### Target band gap of Si7SnC8 (P3m1): scan over shear strain between [11-20] and [0001]

We searched for the shear strain between [11-20] and [0001] that brought the band gap of Si7SnC8 (P3m1) to 0.738 eV, within 0.020 eV, using PBE calculations in GPAW 26.7.0. Only the settings 0, +2.25, +4.5 and +6.75 % were accessible to the calculations.

We started at 0 %, which gave 0.892 eV. The first result, obtained at the end of the available range, was too high. Only one direction was left to search, and +2.25 % was tried next. It gave 0.809 eV.

From the last two runs, a linear estimate placed the target near +4.2 %. We used the closest available setting, +4.5 %, and obtained 0.690 eV. The results for +2.25 % and +4.5 % lay on opposite sides of 0.738 eV, and these two settings are next to each other in the list, so no further setting was left to try. Neither result was within the tolerance. The closest was +4.5 %, giving 0.690 eV, and a straight-line estimate between them came to about +3.6 %.

Each run described above appears in the table that follows, in the order in which it was carried out.

```
strain (%)  band gap (eV)
0                   0.892
2.25                0.809
4.5                 0.690
```